## Screening films that contain copper for surface energy

This section identifies which of 14 films that contain copper has a surface energy of 1.734 J/m², within 0.040 J/m². The surface energy is calculated for one candidate at a time with EAM in LAMMPS 22 Jul 2025.

From earlier calculations, the candidates have the following values of mean nearest-neighbour distance.

```json
[
  {"candidate": "Co2Cu(110)", "crystal structure": "I4/mmm", "film": "5.4 Å", "mean nearest-neighbour distance (Å)": 2.4869},
  {"candidate": "Cu2AgPt(110)", "crystal structure": "Pmm2", "film": "8.8 Å", "mean nearest-neighbour distance (Å)": 2.5601},
  {"candidate": "Cu3Au(11-20)", "crystal structure": "R-3m", "film": "6.7 Å", "mean nearest-neighbour distance (Å)": 2.5202},
  {"candidate": "Cu3AgPt(11-20)", "crystal structure": "R3m", "film": "5.5 Å", "mean nearest-neighbour distance (Å)": 2.5321},
  {"candidate": "Al7Cu(110)", "crystal structure": "Pmmm", "film": "6.8 Å", "mean nearest-neighbour distance (Å)": 2.7541},
  {"candidate": "Fe2NiCu(110)", "crystal structure": "P4/mmm", "film": "5.4 Å", "mean nearest-neighbour distance (Å)": 2.5002},
  {"candidate": "Al2CuAg2(010)", "crystal structure": "Immm", "film": "7.8 Å", "mean nearest-neighbour distance (Å)": 2.7550},
  {"candidate": "Al4Cu(001)", "crystal structure": "Immm", "film": "14.0 Å", "mean nearest-neighbour distance (Å)": 2.6540},
  {"candidate": "AlCuAg2(11-20)", "crystal structure": "P3m1", "film": "8.5 Å", "mean nearest-neighbour distance (Å)": 2.6630},
  {"candidate": "CoCuPt2(110)", "crystal structure": "Pmmm", "film": "6.5 Å", "mean nearest-neighbour distance (Å)": 2.5558},
  {"candidate": "Cu2Au(11-20)", "crystal structure": "CdI2 type", "film": "4.1 Å", "mean nearest-neighbour distance (Å)": 2.5013},
  {"candidate": "Co2NiCu(100)", "crystal structure": "I4/mmm", "film": "6.9 Å", "mean nearest-neighbour distance (Å)": 2.4920},
  {"candidate": "CuPd(110)", "crystal structure": "CsCl type", "film": "6.4 Å", "mean nearest-neighbour distance (Å)": 2.5639},
  {"candidate": "Al2Cu(101)", "crystal structure": "I4/mcm", "film": "9.4 Å", "mean nearest-neighbour distance (Å)": 2.5067}
]
```

Earlier calculations on films that contain copper indicate that mean nearest-neighbour distance and surface energy mostly move in opposite directions: a larger mean nearest-neighbour distance usually accompanies a lower surface energy. The candidates are chosen accordingly.

The initial calculation, for Co2Cu(110), yields 1.900 J/m². A result above the target calls for a crystal with a larger mean nearest-neighbour distance. The next candidate, Cu3AgPt(11-20) (2.5321 Å), gives 1.753 J/m². This crystal thus meets the target of 1.734 J/m² within the tolerance and ends the search after two runs.